In this part I wanted to find out at which pressure the volume per atom of PdPbS2 (Imma) reaches 18.583 Å³, within 0.100 Å³. To answer this I ran calculations with PBEsol in GPAW 26.7.0. My calculations are limited to the settings 0, 2, 4 and 8 GPa.

At 0 GPa, where I began, the value came out as 21.438 Å³. Because pressure lowers the volume per atom, and my value was too high, I tried 4 GPa next and obtained 19.747 Å³. I drew a straight line through my last two results, which crosses the target near 6.8 GPa. The nearest setting available was 8 GPa, giving 18.620 Å³. The run at 8 GPa gave 18.620 Å³, which is close enough to 18.583 Å³. In total I needed three runs.